Dependence of the minimum direct gap of SiGe5N8 (Pm) on strain along [001] under uniaxial stress

Target: minimum direct gap of SiGe5N8 (Pm) equal to 3.03 eV (tolerance 0.01 eV). Varied: strain along [001] under uniaxial stress. Method: r2SCAN+D3(BJ)-ATM, the unnamed code. No runs are provided outside the set -0.75, 0, +0.75 and +1.5 %.

A first calculation at −0.75 % gives 3.16 eV.
After the first run, at a boundary setting, the value exceeded the target. The search continues on the one remaining side with 0 %, which yields 3.13 eV.
The previous step was too small. Going further, to +0.75 %, gives 3.09 eV.
From the last two points, a straight line predicts the target at about +1.88 %. Running at +1.5 %, the nearest available value, gives 3.03 eV.
The result matches 3.03 eV within the tolerance. The search ends after four runs.